Using EAM in LAMMPS, I compute the density of one candidate after another among 13 crystals of space group Cm until one is at 8.734 g/cm³ to within 0.300 g/cm³. Candidates with their mean atomic mass, known in advance:

| candidate | mean atomic mass (u) |
|---|---|
| FeCo3Ni | 58.27 |
| FeCoNi4Pt3 | 103.87 |
| TaWMo3 | 130.53 |
| Co3NiCu2 | 60.43 |
| TaW3Mo3 | 145.76 |
| NiPd2Pt2 | 132.34 |
| NiCuAgPd | 84.13 |
| TaW3Mo2 | 154.06 |
| CoCu5Pt | 81.68 |
| Ta2W2Mo | 165.11 |
| NiAuPdPt | 139.29 |
| Cu4AgPt | 92.86 |
| Co2CuAg | 72.32 |

For crystals of space group Cm, earlier results suggest that when the mean atomic mass is higher, the density is mostly higher as well. That guides my next pick. First run: TaWMo3, with a density of 13.468 g/cm³. The result is above the target, so I picked Co2CuAg, with a lower mean atomic mass of 72.32 u. Result: 9.170 g/cm³. The linear estimate from the last two results is a mean atomic mass of about 66.42 u. The closest remaining candidate is Co3NiCu2, at 60.43 u, which gives 8.874 g/cm³. Close enough to 8.734 g/cm³. This is the one.